**Screening crystals of space group I4/mmm that contain hydrogen for a target Debye temperature**

Among 8 crystals of space group I4/mmm that contain hydrogen, we look for one whose Debye temperature is 266.77 K, give or take 5.00 K, using PET-OMAD-S in UPET to calculate one candidate after another. We already have the mean atomic mass of each crystal, as listed here.

| candidate | mean atomic mass (u) |
|---|---|
| Hf3TiH8 | 49 |
| Ba2HgH6 | 53 |
| Sr2HgH6 | 42 |
| HfH2 | 60 |
| ZrH2 | 31 |
| TiH2 | 17 |
| Zr3TiH8 | 27 |
| Ca2ZnH6 | 17 |

Earlier results for crystals of space group I4/mmm that contain hydrogen show that those with a higher mean atomic mass mostly have a lower Debye temperature. This guides the choice of the next candidate.

Calculated first, Hf3TiH8 yields a Debye temperature of 230.97 K. Since the result is too low, the search turns to Sr2HgH6, whose mean atomic mass is lower at 42 u. Its result is 268.03 K. That is close enough to the target to end the search, after two runs, with this crystal.